Finding a match for a given band gap in crystals that contain cadmium

Search among 14 crystals that contain cadmium for a band gap of 1.79 eV, tolerance 0.10 eV. Method: rSCAN in GPAW, one candidate per run. Geometry relaxation was done with a different method, r2SCAN, before these calculations.

Candidates and their known mean atomic mass:

```
candidate     structure  mean atomic mass (u)
Mg2Cd2Te2SeS       Pmm2                  80.0
Zn2CdTe3         Cmc2_1                 104.3
LiLaCdAs2          Pmmm                  81.6
In2CdTe4           Ama2                 121.8
MnCdTe2              Cm                 105.6
Cd6Te5Se           P2/m                 116.0
MnCdS2               Cm                  57.9
K2CdCl4          I4/mmm                  47.5
Cd2TeSe          P4/mmm                 107.8
Cd2TeSe            P3m1                 107.8
Ga2CdSe4            I-4                  81.1
Cd2TeSe          Pmn2_1                 107.8
Mg2ZnCdS4            Cm                  44.3
MnCdSe2              Cm                  81.3
```

In earlier results for crystals that contain cadmium, mean atomic mass and band gap mostly move in opposite directions. A higher mean atomic mass points to a smaller band gap. The next candidate is picked on that basis.

We start with LiLaCdAs2. Result: 0.00 eV. Below target. Next candidate: K2CdCl4, whose mean atomic mass is lower at 47.5 u. Result: 3.89 eV. A linear estimate puts the target at about 65.9 u in mean atomic mass. The nearest candidate left is MnCdS2, with 57.9 u. Result: 1.73 eV. This crystal fits the target 1.79 eV. The search ends here, after three runs.